The share of Bi replaced by Ga at which Bi3SbTe6 (single layer) reaches a given mean nearest-neighbour distance

At which share of Bi replaced by Ga does the mean nearest-neighbour distance of Bi3SbTe6 (single layer) reach 2.68 Å, within 0.02 Å? Calculations with AM05 in SIESTA answer this. Only a discrete set of settings can be examined here, namely 0, 33.3, 66.7 and 100 %.

The first run, at 66.7 %, gives 2.78 Å. Too high, then. To learn which way the value moves, a second run is made at 33.3 %, yielding 2.95 Å. Drawing a straight line through the last two results, we expect the target at about 86 %. The closest setting we can use is 100 %. It gives 2.68 Å. This lies within the tolerance of the target, so the search ends after three runs.